A target effective hole mass among crystals that contain copper

Which of these 10 crystals that contain copper has an effective hole mass of 2.385 mₑ, give or take 0.060 mₑ? We go through them one by one, computing the effective hole mass with GFN1-xTB in tblite 0.8.0. Each candidate's band gap is already known from earlier calculations, and the table below lists them:

| candidate | structure | band gap (eV) |
|---|---|---|
| Cu5AuCl6 | R3 | 0.98 |
| CuAgHgI4 | P222 | 2.94 |
| Cu6BrCl5 | P31m | 1.85 |
| Cu3I2Br | Cm | 2.42 |
| CuAg3Br4 | P-43m | 2.26 |
| Cu6Br5Cl | P31m | 2.13 |
| CuCl | zinc blende | 1.76 |
| CdCuAgI4 | I-4 | 2.69 |
| Cu2BrCl | P3m1 | 1.82 |
| CuCl | wurtzite | 1.79 |

What guides the choice is a trend in earlier results for crystals that contain copper: where the band gap is larger, the effective hole mass is mostly smaller.

Beginning with Cu6BrCl5, we get an effective hole mass of 2.606 mₑ. We're above the target, so we pick Cu6Br5Cl, whose band gap of 2.13 eV is larger. That gives 2.372 mₑ. So this is the crystal we were looking for.